Searching among films with (001) faces for a chosen ionisation energy

The aim is to find which of 12 films with (001) faces has an ionisation energy of 4.2 eV, within 0.1 eV. The ionisation energy is calculated with optB88-vdW in SIESTA 5.4.2, one candidate at a time. Previous calculations supply the band gap of all candidates, as shown in the table below.

| candidate | crystal structure | film | band gap (eV) |
|---|---|---|---|
| SrCaPdO3(001) | – | 13 Å, Ca at the surface | 0.51 |
| CaCl2(001) | Pnnm | 4.1 Å | 5.82 |
| SrPb2S3(001) | – | 9 Å, Pb at the surface | 0.95 |
| KHgSe(001) | – | 7 Å, K at the surface | 1.13 |
| Rb3B3H8F4(001) | – | 10 Å, F at the surface | 5.76 |
| Rb3B3H8Cl4(001) | – | 10 Å, Cl at the surface | 1.22 |
| SrCa2S3(001) | – | 9 Å, Ca at the surface | 2.60 |
| TlHgSe(001) | – | 7 Å, Tl at the surface | 0.66 |
| Ba2SrS3(001) | – | 9 Å, Ba at the surface | 2.06 |
| SrS(001) | – | 9 Å, Sr at the surface | 2.55 |
| ZrO2(001) | I4_1/amd | 10.7 Å | 3.01 |
| KH(001) | rock salt | 22.4 Å | 3.51 |

Earlier results for films with (001) faces show that those with a larger band gap mostly have a higher ionisation energy. This trend guides the choice of the next candidate.

The first candidate is SrPb2S3(001), and its ionisation energy comes out as 4.4 eV.

Since the last result is too high, TlHgSe(001) is chosen next for its smaller band gap of 0.66 eV. The calculation gives 4.2 eV.

This crystal is therefore the one that was looked for, and the search ends here.